**Screening crystals of space group Pmmm by their maximum atomic spin moment**

We wish to identify which of 11 crystals of space group Pmmm comes within 0.1 μB of a maximum atomic spin moment of 1.0 μB. Each candidate is calculated separately in VASP with PBE.

We start from earlier calculations, which provide the mean nearest-neighbour distance of each candidate. The following table summarizes them.

```
candidate    mean nearest-neighbour distance (Å)
Al4CoNi2Ag                                2.5171
HfTi2VO8                                  1.9689
Mn2Fe2Ni3Pd                               2.5380
Ti2NbVO8                                  1.9811
MnFe2Ni7Ru2                               2.5146
Ga2Fe3Ag3                                 2.6609
Ti2NbVS8                                  2.3713
MnNi2Pt                                   2.5904
Ti2NbVSe8                                 2.5014
MnFePd2                                   2.6941
CoCu3                                     2.4987
```

Within crystals of space group Pmmm, earlier results show that the maximum atomic spin moment is mostly larger when the mean nearest-neighbour distance is larger. This observation guides the choice that follows.

The first candidate is Ga2Fe3Ag3, with a calculated maximum atomic spin moment of 2.6 μB. Because this is too high, the next run is for Ti2NbVS8, a crystal with a smaller mean nearest-neighbour distance (2.3713 Å). It yields 1.0 μB. Since the value lies within the tolerance, this is the crystal we set out to find. In total the search required two runs.